# Biaxial strain in the (001) plane as a control on the band gap of Sr2HfSnO6 (I4/m)

We ask at which biaxial strain in the (001) plane the band gap of Sr2HfSnO6 (I4/m) reaches 4.5 eV, within 0.1 eV, and answer this with PBEsol calculations in VASP. It should be kept in mind that the calculations were restricted to -3, -1.5, 0, +1.5 and +3 %.

We begin at 0 %, where the calculation yields 4.1 eV. That falls short of the target. To learn which way the value moves, a second run is made at -1.5 %, yielding 4.3 eV. A straight line through the last two runs reaches the target at about -3.0 %. The nearest available setting is -3 %, which gives 4.5 eV. That result is close enough to the target, so no further runs are needed. In total the search took three runs.